### Density of Ti5Ga4 (P6_3/mcm) as a function of strain along [0001] under uniaxial stress

At which strain along [0001] under uniaxial stress does the density of Ti5Ga4 (P6_3/mcm) reach 5.911 g/cm³, within 0.005 g/cm³? Calculations with MACE-MPA-0 in MACE 0.3.16 answer this. The data set covers 0, +1, +2 and +3 % and no other settings.

We start at 0 %. This gives 5.951 g/cm³. The last value was too high. It is known that stretching a crystal usually lowers its density. The next run therefore uses +1 %, and the result is 5.914 g/cm³. The target is met within the tolerance. The search ends after two runs.